At what biaxial strain in the (010) plane does the volume per atom of WPb3BrClO5 (Cmcm) reach 19.73 Å³, within 0.01 Å³? Calculations with PBE in the unnamed code were used to find out. Bear in mind that we can only look at -3, -2, -1 and 0 %, since those are the settings for which runs can be done here.

At 0 %, the starting point, the result is 19.85 Å³. The value so far is too high. Since stretching a crystal usually gives it more volume, the next setting to try is −1 %, which gives 19.74 Å³. That is close enough to the target of 19.73 Å³, and the search ends.